The question is which share of Rh replaced by Sb gives Rh3Se8 (R-3) a density of 5.843 g/cm³, with a tolerance of 0.080 g/cm³. PBEsol calculations in GPAW settle it. The choice is limited to 0, 33.3, 66.7 and 100 %, since calculations are possible at these settings and at no others.

Starting at 33.3 %, the result is 6.873 g/cm³. Since the result is too high and a single run says nothing about direction, 0 % is tried next. The result is 7.418 g/cm³.

The last two runs, joined by a straight line, point to about 96 %. At 100 %, the nearest available setting, the result is 5.834 g/cm³. Since the result is within the tolerance, the search ends.